Search among crystals that contain boron for a target density

A crystal with a density of 9.5 g/cm³, to within 0.3 g/cm³, is to be found among 14 crystals that contain boron. Each candidate is calculated in turn with r2SCAN in the unnamed code.

Below, the mean atomic mass, already known for every candidate, is listed.

| candidate | mean atomic mass (u) |
|---|---|
| Ti6BC3 (Amm2) | 33.4 |
| YB2 (I4/mmm) | 36.8 |
| NiPdB (P4/nbm) | 58.6 |
| GaInBN3 (P3m1) | 39.6 |
| TaB2 (I4_1/amd) | 67.5 |
| ScBP2 (P-3m1) | 29.4 |
| InB3Sb2P2 (R3m) | 56.6 |
| WB2 (R-3m) | 68.5 |
| WMoB (P3m1) | 96.9 |
| Ga3BP3N (Cm) | 40.9 |
| AlIn2BSb4 (Cm) | 94.3 |
| TiB (Pnma) | 29.3 |
| Hf3Nb3B4 (Amm2) | 85.7 |
| AlB3As3N (P3m1) | 37.3 |

A trend known from earlier results for crystals that contain boron was used: a higher mean atomic mass mostly goes with a higher density.

The calculation for the first candidate, Hf3Nb3B4, yields 10.5 g/cm³. Since the value is too high, a candidate with a lower mean atomic mass is chosen. WB2 (68.5 u) gives 12.5 g/cm³. For WB2, the value moves away from the target, which shows that the mean atomic mass is not the only factor. The search is continued nonetheless. With the result too high, Ga3BP3N is taken next, as its mean atomic mass of 40.9 u is lower. It gives 4.3 g/cm³. The straight line through the two latest results indicates a mean atomic mass of about 58.4 u. Among those left, NiPdB, at 58.6 u, is nearest. It yields 9.5 g/cm³. The target of 9.5 g/cm³ is matched within the tolerance by this crystal, and the search was closed after four runs.